### Selecting among point defects in crystals that contain carbon by their defect formation energy

Which of 8 point defects in crystals that contain carbon has a defect formation energy of 1.54 eV, within 0.20 eV? The defect formation energy was calculated for one candidate at a time with PBEsol in VASP 6.6.1.

Earlier calculations provide the outward shift of the neighbours for every candidate, as given in the following table.

```
candidate  crystal structure                                                                  defect  mean outward shift of neighbours (Å)
Si3GeSnC3               P3m1  Ge vacancy, −1.5% biaxial strain in the (0001) plane, cell of 31 atoms                                 -0.40
Hf2TaNbC4               P2/m               C vacancy (next to 3 Hf, 1 Nb and 2 Ta), cell of 31 atoms                                  0.08
TiNb4CN4                C2/m                      Nb vacancy (next to 2 C and 4 N), cell of 29 atoms                                  0.01
Hf2TiCN2                P3m1                                            Ti vacancy, cell of 23 atoms                                  0.09
Hf4CN3                I4/mmm                      Hf vacancy (next to 2 C and 4 N), cell of 31 atoms                                  0.08
Zr4TiC5                 C2/m                              Zr vacancy (site 1 of 2), cell of 29 atoms                                  0.10
Ge2Sn5C3                P3m1                              Sn vacancy (site 5 of 5), cell of 29 atoms                                 -0.14
Hf2Ti2CN3                R3m                              Hf vacancy (next to 6 N), cell of 31 atoms                                  0.08
```

Within point defects in crystals that contain carbon, the outward shift of the neighbours and the defect formation energy have mostly risen together in earlier results, those with a larger outward shift of the neighbours having a higher defect formation energy. The next candidate is chosen accordingly.

The search begins with the Hf vacancy in Hf4CN3, which gives 4.35 eV. To lower the result, a candidate with a smaller outward shift of the neighbours is needed. The Nb vacancy in TiNb4CN4, at 0.01 Å, gives 2.00 eV. The value lies above the target. The Sn vacancy in Ge2Sn5C3, whose outward shift of the neighbours is smaller at -0.14 Å, is therefore calculated next and gives -0.48 eV. With three runs completed, the search is closed without a result. The wanted crystal is expected to have an outward shift of the neighbours somewhere between -0.14 Å and 0.01 Å, according to the results and the rule followed throughout, and no untried candidate meets this condition. The closest value was 2.00 eV, found for the Nb vacancy in TiNb4CN4.